Zn3CdSeS3 (R3m): share of Zn replaced by Mg needed for a given density

Target: density of 4.148 g/cm³ for Zn3CdSeS3 (R3m), within 0.080 g/cm³. Setting to vary: share of Zn replaced by Mg. Calculations with PET-OMAD-S in UPET 0.3.1. The available settings are 0, 33.3, 66.7 and 100 %. Nothing in between can be run.

Started at 66.7 %. Result: 3.624 g/cm³. Too low. Probe at 0 % to find the direction. It gives 4.721 g/cm³. A line through the last two points hits the target near 35 %. Closest option is 33.3 %. Got 4.155 g/cm³. Close enough to 4.148 g/cm³. Search done after three runs.